# The mean nearest-neighbour distance of Mo (bcc) and the shear strain between [001] and [110] needed to hit the target

To see where the mean nearest-neighbour distance of Mo (bcc) comes to 2.66 Å within 0.01 Å, I varied the shear strain between [001] and [110] and calculated each case with WC in SIESTA. Of all the settings, only 0, +1.5, +3 and +4.5 % are open to me for runs.

I began with 0 %, which gave 2.72 Å. The value from my first run was too high, and that run had used the last setting available in that direction. That left one side only, so I tried +3 % and got 2.68 Å. From a linear estimate based on the last two results, the target should lie near +4.5 %. I ran the closest available setting, +4.5 %, and got 2.66 Å. That falls within the tolerance, so I did not need further runs. It took three runs in all.